### Reaching a wanted in-plane stress in Ge6SnPb (Pm): a scan of the biaxial strain in the (100) plane

The question here is which biaxial strain in the (100) plane brings the in-plane stress of Ge6SnPb (Pm) to −2.309 GPa within 0.200 GPa. It is answered with PBE calculations in VASP 6.6.1. At settings other than -2, -1, +1 and +2 %, no runs could be done.

The first run, at −1 %, gives −1.105 GPa. Up to this point the value was too high. It is known that more stretching needs more tensile stress, so the search moved to −2 % and obtained −2.234 GPa. The difference from the target is within the tolerance, and the search was complete after two runs.